Lattice parameter a of Ag (fcc) versus pressure: search for a target value

We search for the pressure that brings the lattice parameter a of Ag (fcc) to 4.0143 Å, within 0.0030 Å, using PBEsol calculations in GPAW. Only the settings 0, 1.5, 3, 4.5 and 6 GPa are accessible to the calculations.

The first run, at 1.5 GPa, gives 4.0348 Å.

Because pressure usually shortens the lattice parameters, a value that is too high points to the next setting, 3 GPa. It gives 4.0194 Å.

The direction was right, the step too short. A run further on, at 6 GPa, gives 3.9915 Å.

With the target bracketed by 3 GPa and 6 GPa, the run at 4.5 GPa gives 4.0050 Å.

The target of 4.0143 Å lies between the results for 3 GPa and 4.5 GPa, which are neighbouring settings, yet neither result is within tolerance. The search ends without a match. The nearest result, 4.0194 Å, comes from 3 GPa. Linear interpolation places the target at about 3.5 GPa.